The task is to find the strain along [110] under uniaxial stress at which the transverse strain of Na4H3F (Pm-3m) reaches -0.080 %, within 0.020 %, using PBEsol calculations in GPAW. Runs are possible at -1, -0.5, +0.5 and +1 % only, so the answer has to be one of these settings.

At -0.5 %, the first run yields 0.105 %.

So far the result is too high, and because a crystal that is stretched in one direction usually shrinks across it, the search moves to +0.5 %. There the calculation gives -0.089 %.

With this value inside the tolerance, the search stops after two runs.